This section searches for the pressure that brings the change in volume per atom of Mg6Sb3As (R-3m) to -2.1 %, to within 0.3 %, using PBEsol calculations in VASP 6.6.1. Runs are possible at 1, 2, 3 and 4 GPa, and not at any setting in between.

Starting at 2 GPa, the calculation gives -4.1 %. This lies below the target. To see which way the value moves, a second run is made at 1 GPa, which gives -2.2 %. Since this falls within the tolerance, the search is complete after two runs.